Here the question is at which share of As replaced by Sn the lattice parameter a of AlIn5As6 (Cm) comes to 22.8958 Å (within 0.0200 Å). Calculations with PBE in the unnamed code provide the answer. Runs are available at 0, 4.17, 8.33 and 16.67 % and at no other settings.

At 8.33 %, the starting point, the result is 22.6583 Å.

This is too low, and a single run does not tell us which way to go, so we made a second run at 16.67 %. It gives 22.8898 Å. The result falls within the tolerance, so this setting is the one we keep.